A worked search: the density of crystals that contain oxygen

Which of 12 crystals that contain oxygen had a density of 3.634 g/cm³, within 0.100 g/cm³? To find out, we calculated the density of one candidate at a time, using AFQMC in the unnamed code. For every candidate, the mean atomic mass was known in advance. It is given in the table below.

```
candidate	structure	mean atomic mass (u)
CaGeO3	cubic perovskite	32.1
SrSiO3	cubic perovskite	32.7
MgO	CsCl type	20.2
CaO	rock salt	28.0
BeO	rock salt	12.5
SiPbO3	cubic perovskite	56.7
Li2O	antifluorite	10.0
MgO	rock salt	20.2
CaSiO3	cubic perovskite	23.2
K2O	antifluorite	31.4
BaO	rock salt	76.7
SrTiO3	cubic perovskite	36.7
```

From earlier results we knew that, for crystals that contain oxygen, the density mostly rose with the mean atomic mass. So when we needed a higher density, we looked at candidates with a higher mean atomic mass.

We began with BeO and obtained a density of 3.488 g/cm³. Too low. We moved to a crystal with a higher mean atomic mass and chose MgO (CsCl type), at 20.2 u. Its result was 3.694 g/cm³. This crystal met the target of 3.634 g/cm³ within the tolerance, so we stopped.